At which biaxial strain in the (0001) plane does the mean nearest-neighbour distance of NbVC2 (P-6m2) come to 2.126 Å within 0.001 Å? This was determined from a series of PET-OMat-S calculations performed with UPET 0.3.1. Runs are available at -3, -2, -1 and 0 % and at no other settings.

Starting at 0 %, we obtain 2.138 Å. The value obtained so far is too high. Since stretching a crystal usually moves its atoms apart, the next run was made at -2 %, which gives 2.126 Å. As this falls within the tolerance, the search stops, having taken two runs in total.